## Search among crystals of three elements for a crystal with a prescribed effective hole mass

The search concerned 8 crystals of three elements. An effective hole mass of 0.51 mₑ, with a tolerance of 0.10 mₑ, was to be found, and the candidates were calculated one at a time at the vdW-DF level with SIESTA. Structural relaxation had been performed with r2SCAN before the calculations reported here. For each candidate, the band gap was determined in earlier calculations. These values are listed in the following table.

| candidate | band gap (eV) |
|---|---|
| La3AlO6 (Amm2) | 3.116 |
| HfTiO4 (R-3m) | 1.583 |
| ScCu3Se3 (R-3) | 0.868 |
| YCrO3 (Pnma) | 1.270 |
| Sc5GaN6 (C2/m) | 0.385 |
| Ta3VO10 (P1) | 2.013 |
| HfPbN2 (P4/nmm) | 0.872 |
| HfSiO4 (R-3m) | 1.826 |

Since, for crystals of three elements, a larger band gap has mostly been accompanied by a larger effective hole mass in earlier results, candidates are chosen with this in view. The search was started with La3AlO6. Its effective hole mass was found to be 5.52 mₑ. A result above the target was obtained, so HfPbN2 was selected, having a smaller band gap of 0.872 eV. The calculation gave 0.28 mₑ. The value falls short of the target. Accordingly, YCrO3, whose band gap is larger at 1.270 eV, was calculated next and yielded 2.47 mₑ. The search was ended without a match. From the results obtained so far and the rule by which the search was guided, the band gap of the wanted crystal is expected to lie between 0.872 eV and 1.270 eV, but none of the untried candidates falls in that interval. The closest result was obtained for HfPbN2, with 0.28 mₑ.